The maximum zone-centre phonon frequency without LO shift of LaS (rock salt) as a function of pressure

The goal is a maximum zone-centre phonon frequency without LO shift of 287.8 cm⁻¹ for LaS (rock salt), within 1.0 cm⁻¹. We vary the pressure and calculate with PBEsol in VASP. Calculations are available only at 0, 2, 4 and 6 GPa.

At 0 GPa, the result is 268.6 cm⁻¹.

The search began at an end of the available settings. That result falls short of the target. The next candidate is 2 GPa, on the only side left. It yields 278.7 cm⁻¹.

Drawing a straight line through the last two results points to about 3.8 GPa. At the nearest setting, 4 GPa, the result is 288.1 cm⁻¹.

The tolerance is met, and the search ends here.

Below, the runs appear in the order in which they were carried out.

| pressure (GPa) | max. phonon at Γ, no LO shift (cm⁻¹) |
|---|---|
| 0 | 268.6 |
| 2 | 278.7 |
| 4 | 288.1 |